The aim is to find the biaxial strain in the (0001) plane at which MnNiGe (P6_3/mmc) has a net spin moment per atom of 0.91 μB, to within 0.01 μB. The runs use PBE in VASP 6.6.1. Only the settings -3, -2, -1 and 0 % are available, so the search is limited to these values.

Run one is at 0 %. It gives 0.99 μB. The value from the first run, made at the extreme setting, is too high. With only one direction left, we take -2 % next. The result is 0.91 μB. This is within the tolerance, so the search ends here.